Calculations with PET-OMAD-S in UPET are used to determine the biaxial strain in the (100) plane at which the density of CuAg5Sn2 (Pmm2) comes to 10.168 g/cm³, within a tolerance of 0.010 g/cm³. For this question we are restricted to runs at -3, -2, -1 and 0 %.

A first calculation at 0 % returns 10.018 g/cm³. The result up to this point is too low. It is known that stretching a crystal usually lowers its density, so the setting has to be shifted accordingly, and with −1 % the calculation gives 10.085 g/cm³. A linear estimate from the last two runs places the target at roughly −2.2 %, so the next run is at the nearest available setting, −2 %. It gives 10.171 g/cm³. That is within the tolerance around the target of 10.168 g/cm³, which brings the search to an end.